Using r2SCAN in the unnamed plane-wave code, we calculate the formation energy of 9 crystals of space group P4/mmm one at a time until one reaches -0.380 eV/atom, within 0.020 eV/atom.

Earlier calculations provide the mean nearest-neighbour distance for all of the candidates, summarised in the table that follows.

| candidate | mean nearest-neighbour distance (Å) |
|---|---|
| TiMoC2 | 2.1579 |
| AlIn | 3.0716 |
| Ti5Al4Cu | 2.7708 |
| Li2TiMoO6 | 1.9770 |
| NbAl2Ir | 2.7656 |
| In2CuIr | 2.7991 |
| InPt5As | 2.6144 |
| Nb2CoCu | 2.6821 |
| InNi2Au | 2.6879 |

Earlier results give a useful pointer here: among crystals of space group P4/mmm, those with a larger mean nearest-neighbour distance tend, in most cases, to have a higher formation energy as well. A first calculation on NbAl2Ir yields -0.578 eV/atom. This is too low, so a crystal with a larger mean nearest-neighbour distance is chosen next: In2CuIr, with a mean nearest-neighbour distance of 2.7991 Å. It gives -0.008 eV/atom. As the value is too high, the next candidate should have a smaller mean nearest-neighbour distance. For Ti5Al4Cu, with 2.7708 Å, the calculation gives -0.382 eV/atom. This crystal is therefore the one being looked for, and the search stops.